### SnSiO4 (Cmmm): adjusting biaxial strain in the (001) plane to obtain a required band gap

At which biaxial strain in the (001) plane does the band gap of SnSiO4 (Cmmm) reach 1.64 eV, within 0.02 eV? This is determined here through PBEsol calculations in FLEUR MaX-R8.1. The admissible settings are limited to 0, +1, +2 and +3 %.

The search begins at 0 %, which gives 2.08 eV. An extreme setting was used for the first run, and the resulting value exceeded the target. The remaining settings all lie on one side of it. Of these, +1 % came next and gave 1.92 eV. A straight line through the last two runs reaches the target at about +2.7 %. The nearest available setting, +3 %, gives 1.64 eV. The value is sufficiently close to the target of 1.64 eV, and the search is complete after three runs.

All runs are summarised in the following table in chronological order.

```
strain (%)  band gap (eV)
0                    2.08
1                    1.92
3                    1.64
```